A search of crystals of two elements for a given Young's modulus

Task: find which of 11 crystals of two elements has a Young's modulus of 75.67 GPa, within 10.00 GPa. Young's modulus is calculated one candidate at a time with AM05 in SIESTA 5.4.2. Earlier calculations provide the following mean nearest-neighbour distances for the candidates.

\begin{tabular}{lr}
\hline
candidate & mean nearest-neighbour distance (Å) \\
\hline
GaSb (wurtzite) & 2.67 \\
HfSi2 (Fddd) & 2.62 \\
InN (rock salt) & 2.34 \\
CdTe (wurtzite) & 2.84 \\
Co3Au (Cu3Au type) & 2.57 \\
AlN (wurtzite) & 1.89 \\
PbS (rock salt) & 2.98 \\
LiAu (CsCl type) & 2.65 \\
BP (zinc blende) & 1.97 \\
SrPd2 (cubic Laves) & 2.90 \\
YBi (rock salt) & 3.12 \\
\hline
\end{tabular}

Among crystals of two elements, a larger mean nearest-neighbour distance has mostly gone with a lower Young's modulus in earlier results. The search uses this to choose candidates.

1. Candidate one, CdTe, yields 33.67 GPa.
2. GaSb follows, chosen for its smaller mean nearest-neighbour distance of 2.67 Å. Result: 77.25 GPa.

The target is met within the tolerance, and this crystal ends the search.